Finding the right biaxial strain in the (001) plane for the in-plane stress of MgCd2HgSe4 (I-42m)

We looked for the biaxial strain in the (001) plane that brings the in-plane stress of MgCd2HgSe4 (I-42m) to 0.9 GPa, with a tolerance of 0.1 GPa, using PBEsol in the unnamed plane-wave code. Our choice was restricted to the settings we could actually run, which were -2.4, -1.2, +1.2 and +2.4 %.

The run at -1.2 % comes out at -0.5 GPa. So far the value is too low. We know that more stretching needs more tensile stress, so the next step was +1.2 %, which gave 0.5 GPa. The linear estimate from the last two runs is about +2.2 %. We used +2.4 %, the nearest available setting, which gives 0.9 GPa. That is within the tolerance, so the search stops here.